## Setting the volume per atom of Tl6SbPO6 (Cm) through the biaxial strain in the (001) plane

At which biaxial strain in the (001) plane does the volume per atom of Tl6SbPO6 (Cm) reach 21.847 Å³, within 0.010 Å³? We answer this with rev-vdW-DF2 calculations in VASP. Only the settings 0, +0.5, +1 and +1.5 % can be used.

A first calculation at 0 % yields 21.690 Å³. The value so far is too low. Since stretching a crystal usually gives it more volume, the next setting is +1 %. It gives 21.844 Å³. This is within the tolerance, so the search ends.